Finding the biaxial strain in the (0001) plane that gives ZrW2S6 (P3m1) a chosen volume per atom

The target is a volume per atom of 17.829 Å³ for ZrW2S6 (P3m1), with a tolerance of 0.020 Å³. Runs with GFN1-xTB in tblite are made at different values of the biaxial strain in the (0001) plane until it is met. The accessible settings are limited to -1.5, -1, -0.5 and 0 %.

A first run at 0 % gives 18.257 Å³.

So far the value is too high. The relevant fact is that stretching a crystal usually gives it more volume. Accordingly, −1 % is tried next. Its result is 17.970 Å³.

Drawing a straight line through the two latest points places the target near −1.49 %. The run is made at −1.5 %, the nearest available setting, and gives 17.827 Å³.

This result is within the tolerance. No further run is needed.